At which share of Sb replaced by As does Ga3InSb4 (Amm2) attain a lattice parameter a of 4.137 Å (tolerance 0.020 Å)? This is addressed with PBE calculations performed in GPAW. Calculations are available only at the following settings: 0, 25, 50, 75 and 100 %.

Starting at 75 %, the calculation returns 4.226 Å. Too high. To determine the trend, a second run is made at 25 %, yielding 4.392 Å. The step went the wrong way. A run on the opposite side, at 100 %, gives 4.150 Å. This lies within the tolerance, and the search ends.